At which biaxial strain in the (100) plane does the density of GaFe2Co3 (P4/mmm) come to 8.39 g/cm³, to within 0.02 g/cm³? We answer this question with PET-OMat-S calculations in UPET 0.3.1. Only the settings -3, -1.5, 0, +1.5 and +3 % may be used for runs. Intermediate values are not accessible.

We begin at 0 %, which yields 8.49 g/cm³. Because stretching a crystal usually lowers its density, a result that is too high tells us on which side of the current setting to look. The next run uses +1.5 % and yields 8.39 g/cm³. The result is within the tolerance, so the target of 8.39 g/cm³ is met and no further runs are needed.